We looked among 11 crystals of space group P3m1 for one whose volume per atom came to 17.9 Å³, within 0.5 Å³, calculating one candidate after another with GFN1-xTB in tblite. Each candidate's mean atomic mass was already available and is listed below.

```
candidate	mean atomic mass (u)
Si2Ge	42.9
Si2SnC5	29.4
GeC5	22.1
Si7SnC4	30.3
HfSi3C4	38.8
NbSi5C6	25.4
B3AsP2	28.2
Ge7Sn	78.4
Si5Ge3PbC3	50.1
GeSiC2	31.2
NbMo3Se7S	80.5
```

Previous calculations on crystals of space group P3m1 had shown a tendency for the volume per atom to be larger when the mean atomic mass was higher. That tendency guided which candidate came next.

First came NbMo3Se7S, and its volume per atom turned out to be 19.1 Å³. With the result too high, the next pick was Ge7Sn, whose mean atomic mass was lower at 78.4 u. It gave 25.2 Å³. The value for Ge7Sn ended up further from the target, so the mean atomic mass evidently did not settle everything. The search proceeded. With the result too high, the next pick was Si5Ge3PbC3, whose mean atomic mass was lower at 50.1 u. It gave 17.7 Å³. With that result, the search had found its crystal after three runs.